For Ti3Bi4O12 (C2/m), the pressure is changed until the band gap comes to 3.343 eV, within 0.020 eV. Method: HSEsol. Program: VASP 6.6.1. The crystal structures come from an earlier relaxation with PBE. Runs are available only at 0, 4, 8 and 12 GPa.

Starting at 0 GPa gives 3.110 eV. First run: extreme setting, value too low. Remaining settings lie on one side. Run at 8 GPa gives 3.355 eV. That is close enough to 3.343 eV. Search done after two runs. For exactly 3.343 eV, interpolation between runs gives about 7.61 GPa.